**Looking through crystals of space group C2 for the right effective electron mass**

My goal was to find, among 13 crystals of space group C2, one whose effective electron mass comes to 0.58 mₑ within 0.01 mₑ. I ran PBEsol calculations in GPAW for one candidate at a time.

For each candidate, the minimum direct gap is known from calculations done before:

| candidate | minimum direct gap (eV) |
|---|---|
| Na6HS2Cl | 2.7 |
| Si3CO8 | 5.8 |
| AuAsP2Se7 | 0.7 |
| NaCuH2S2 | 2.6 |
| CdPb2Te3 | 1.0 |
| HfSi2GeO8 | 4.4 |
| AuAsP2O7 | 2.4 |
| LaAlSi2O7 | 4.7 |
| BaLaBiH8 | 1.3 |
| SiSnSe4 | 0.9 |
| BaLaBiI8 | 1.3 |
| Li2Ga2TeS3 | 2.4 |
| AuAsP2S7 | 1.1 |

Earlier results for crystals of space group C2 show that those with a larger minimum direct gap mostly have a larger effective electron mass, so I used that to guide my choice. I began with SiSnSe4 and found an effective electron mass of 0.36 mₑ. Too low. Next I took AuAsP2O7, whose minimum direct gap is larger (2.4 eV), and got 1.48 mₑ. A linear estimate from the two latest results gives a minimum direct gap near 1.2 eV. I picked AuAsP2S7, whose minimum direct gap of 1.1 eV is closest, and found 0.48 mₑ. As the last result was too low, the search moved to a larger minimum direct gap and took BaLaBiH8 (1.3 eV), giving 0.59 mₑ. That makes this the crystal I was after, matching 0.58 mₑ closely enough.